The aim is to find the biaxial strain in the (10-10) plane at which the strain normal to the plane of MgZnO2 (P3m1) reaches 1.924 %, within 0.200 %. Calculations with PBE in VASP are used to answer this. Only the settings -2, -1, +1 and +2 % were available for the runs.

The first run, at -1 %, gives 1.002 %. At this point the result is too low. It is known that a crystal that is stretched in a plane usually gets thinner across it. This points the search toward -2 %, where the value is 2.026 %. That value is close enough to the target of 1.924 %, and no further runs are needed. By interpolation between the results, a value of exactly 1.924 % corresponds to about -1.90 %.